### A numerical search through crystals of space group R3 for a wanted band gap

I want to find, among 11 crystals of space group R3, one with a band gap of 1.42 eV, within 0.10 eV. I compute the candidates one after another with r2SCAN+rVV10 in VASP. For the structures, I used those obtained earlier by relaxation with PBEsol. The candidates and their known mean atomic masses:

```
candidate	mean atomic mass (u)
TiIn3O6	49
InFe3O6	38
MnGa3Co3Pb	81
Al4Co3Ni	43
Al4NiPt3	94
AlFe3O6	29
LaScFeBiO6	54
Si6GeC5	25
AlGa2InO6	38
ScAl3O6	22
Co6PdPtSi8	55
```

For crystals of space group R3, earlier results show the mean atomic mass and the band gap mostly moving in opposite directions: a higher mean atomic mass, a smaller band gap. I choose the candidates with this in mind. Run 1: Si6GeC5, with a band gap of 1.75 eV. Too high. The next candidate has a higher mean atomic mass: AlFe3O6 (29 u). The result is 1.36 eV. With this crystal the target is met, and I end the search after two runs.